Search over biaxial strain in its plane for a target ionisation energy in Pb2SeS (single layer)

The target is an ionisation energy of 4.629 eV for Pb2SeS (single layer), with a tolerance of 0.010 eV. We vary the biaxial strain in its plane and compute each setting with LDA in GPAW 26.7.0. The setup permits runs at 0, +0.5, +1 and +2 %. No intermediate or further settings enter the calculation.

We start at 0 % and obtain 4.518 eV. The first run uses the outermost setting and returns a value that is too low, so every remaining candidate lies on one side of it. The next run uses +0.5 % and gives 4.577 eV. A straight line through the last two runs reaches the target at about +0.94 %. The nearest available setting is +1 %, and it gives 4.636 eV. The value falls within the tolerance. We stop the search.